Adjustment of the strain along [0001] under uniaxial stress to reach a chosen band gap for BaTiO3 (R3m)

Target: a band gap of 2.29 eV for BaTiO3 (R3m), within 0.02 eV. The setting varied is strain along [0001] under uniaxial stress, and each run is carried out with PBEsol in Quantum ESPRESSO. The workflow supports runs at the following settings only: -4.5, -3, -1.5 and 0 %.

The first run, at 0 %, gives 2.33 eV.

The first run used a setting at the end of the available range, and its result was too high. Only settings on one side therefore remain, and the next to try is -1.5 %, which gives 2.22 eV.

Neither -1.5 % nor 0 % gives a result within the tolerance, although the target of 2.29 eV lies between their values and no setting exists between them. The best available is 0 % with 2.33 eV. By straight-line interpolation, the target would be reached at about -0.5 %.